**Identifying a crystal with a target density among crystals of space group Pm-3m**

Which of 13 crystals of space group Pm-3m has a density of 3.10 g/cm³, within 0.20 g/cm³? We calculated the density with optB88-vdW in SIESTA, one candidate at a time.

Below, each candidate is listed together with its known mean atomic mass.

```
candidate,mean atomic mass (u)
Te5S3,91.8
Y4PN3,53.6
BaSr3O4,58.0
S,32.1
Ba3SrO4,70.5
Te,127.6
Cd3SnO,94.4
Pb4Se3S,137.2
NiRu3Si8,48.9
Ca3SnO,51.0
SnPb3O,151.3
Li8S3O,14.0
Sn4Se3S,93.0
```

The choice of candidates was guided by earlier results for crystals of space group Pm-3m, in which a higher mean atomic mass mostly goes with a higher density. The calculation for Li8S3O, taken first, gives 1.67 g/cm³. The value lies below the target. The next candidate, NiRu3Si8, has a higher mean atomic mass of 48.9 u and gives 5.32 g/cm³. A straight line through the two most recent results meets the target at a mean atomic mass near 27.7 u. The nearest remaining candidate, S with 32.1 u, gives 2.97 g/cm³. The result lies within the tolerance, and this crystal is therefore the one sought.